Among 13 crystals that contain nitrogen, I wanted to find one with an elastic constant C33 of 708.8 GPa, allowing 20.0 GPa. Rather than calculating all of them, I computed the elastic constant C33 with PBEsol in the unnamed plane-wave code for one candidate after another.

The table below gives the volume per atom for each candidate, as obtained in earlier calculations.

| candidate | structure | volume per atom (Å³) |
|---|---|---|
| CuSeCN | P6_3mc | 19.15 |
| ZrTiNb2N4 | I-4m2 | 10.56 |
| Hf2WCN2 | P3m1 | 11.23 |
| AlIn2N3 | P6_3mc | 13.76 |
| TaN | WC type | 10.63 |
| AlGa2N3 | I-4m2 | 11.07 |
| YAl2InN4 | P-42m | 13.29 |
| TiTaCN | P4/mmm | 10.17 |
| Sc3GaIn2N6 | P3m1 | 14.00 |
| YSc2InN4 | I4/mmm | 12.38 |
| Nb2MoCN2 | I4/mmm | 10.46 |
| Sc3GaN4 | R-3m | 10.70 |
| HfTiN2 | P-6m2 | 10.39 |

My choice is guided by earlier results for crystals that contain nitrogen, in which those with a larger volume per atom mostly show a lower elastic constant C33.

1. A first calculation, for AlIn2N3, gives 293.7 GPa.
2. The result is below the target. Moving to a smaller volume per atom, I took TiTaCN, at 10.17 Å³, which gives 715.9 GPa.

This is the crystal I was looking for, so the search ends here, after two runs.